For Al2O3 (C2/m), the strain along [001] under uniaxial stress is varied until the uniaxial stress comes to −3.437 GPa within 0.600 GPa. Runs use UPET with PET-OMAD-S. Only the settings -2, -1, +1 and +2 % are available for runs.

The search starts at −2 % with a result of −5.877 GPa. So far the value is too low. Given that more stretching needs more tensile stress, +1 % is run next and produces 2.559 GPa.

The linear estimate from the last two runs is about −1.1 %. The next run uses the nearest available setting, −1 %, and gives −3.017 GPa. The run at −1 % gives −3.017 GPa, which meets the target of −3.437 GPa. The search took three runs.

For reference, the runs described above are listed below in the order they were carried out.

```
strain (%)	uniaxial stress (GPa)
-2	-5.877
1	2.559
-1	-3.017
```